Among 10 crystals that contain aluminium, we look for one whose band gap equals 1.26 eV, within 0.06 eV, calculating one candidate after another with WC in GPAW 26.7.0. The crystal structures come from a prior relaxation with r2SCAN. We already know the mean atomic mass of each candidate. The values follow.

```
candidate         mean atomic mass (u)
Al5Ga3As4P4 (Cm)                  48.0
AlCu3 (P6_3/mmc)                  54.4
Ta2NbAl6 (C222)                   68.5
AlIn2AsP2 (Imm2)                  65.6
AlGa5N6 (R3)                      38.3
Al3InBi3As (Cm)                  112.2
Al3Pt2Ru (Cmmm)                   95.4
Al3Cu3Ag2 (C2/m)                  60.9
Al2InP3 (Imm2)                    43.6
Al3GaSbAs3 (Pm)                   62.1
```

Among crystals that contain aluminium, a higher mean atomic mass mostly goes with a smaller band gap, according to earlier results. The search uses this to choose among the candidates.

1. We start with AlCu3, which gives 0.00 eV.
2. To bring the result up toward the target, we choose a lower mean atomic mass: AlGa5N6 with 38.3 u, giving 2.31 eV.
3. From a straight line through the two latest points, the target lies at a mean atomic mass of about 45.6 u. Among the rest, Al2InP3 with 43.6 u is closest. It returns 1.42 eV.
4. Joining the last two results by a straight line gives a mean atomic mass of roughly 44.6 u. We take Al5Ga3As4P4 (48.0 u), the nearest candidate left, and obtain 0.39 eV.

No untried candidate has mean atomic mass between 43.6 u and 48.0 u, which is where the results and the search rule place the wanted crystal. The search therefore ends here. The closest value comes from Al2InP3, with 1.42 eV.